To find which of 13 crystals of space group I4/mmm had an elastic constant C13 of 169.7 GPa (tolerance 8.0 GPa), I calculated the elastic constant C13 candidate by candidate using SevenNet with SevenNet-l3i5. The formation energy of each candidate was already known from earlier calculations:

| candidate | formation energy (eV/atom) |
|---|---|
| InNi3 | −0.077 |
| HfH2 | −0.476 |
| Sc2Pb3O5F2 | −2.404 |
| Mg4Sb2O | −0.967 |
| Al6Co | −0.206 |
| Ce2AuO4 | −2.382 |
| SnPb4Se5 | −0.542 |
| HfCr2CN2 | −0.524 |
| CoNi3 | 0.001 |
| Nb2Se5 | −0.299 |
| Cs2CdCl2F2 | −2.053 |
| NbPt8 | −0.389 |
| CoIrRu2 | 0.062 |

In earlier results for crystals of space group I4/mmm, the elastic constant C13 was mostly higher when the formation energy was higher, which I used to pick the next candidate. First I calculated InNi3. Its elastic constant C13 was 138.8 GPa. The result fell short, so the next pick was CoIrRu2, which has a higher formation energy (0.062 eV/atom). That gave 251.2 GPa. The result was above the target, so the next candidate needed a lower formation energy. I chose CoNi3 (0.001 eV/atom), which gave 193.5 GPa. After three runs, I stopped the search with nothing found. The target was 169.7 GPa. The results and the search rule put the wanted formation energy between −0.077 eV/atom and 0.001 eV/atom, and no candidate left untried had a formation energy there. The nearest we got was CoNi3, with 193.5 GPa.